Picking a crystal by its density from crystals of space group Cmmm that contain oxygen

The goal is a density of 6.6 g/cm³, to within 0.2 g/cm³, among 17 crystals of space group Cmmm that contain oxygen. Candidates are calculated one after another with vdW-DF-C09 in SIESTA 5.4.2.

The table gives the known mean atomic mass of every candidate.

```
candidate   mean atomic mass (u)
SiGeO4                        27
WSO                           77
VFeO4                         28
TiSO                          32
Ba2SrNb3O9                    52
VGaO4                         31
TiNbO4                        34
GeSnO4                        43
VInO4                         38
VCoO4                         29
NbSO                          47
Ba2SrHf3O9                    69
TiWO4                         49
Ba2SrSn3O9                    57
RuSO                          50
TaSO                          76
IrSO                          80
```

Among crystals of space group Cmmm that contain oxygen, a higher mean atomic mass has mostly gone with a higher density in earlier results, and the search uses this.

The first candidate is WSO, with a density of 9.0 g/cm³.

The result is above the target. We move to a lower mean atomic mass and take RuSO (50 u), which gives 6.1 g/cm³.

A straight line through the last two results gives a target mean atomic mass of about 55 u. Ba2SrSn3O9, at 57 u, is the closest one left and yields 6.7 g/cm³.

This is the crystal that was looked for. Total: three runs.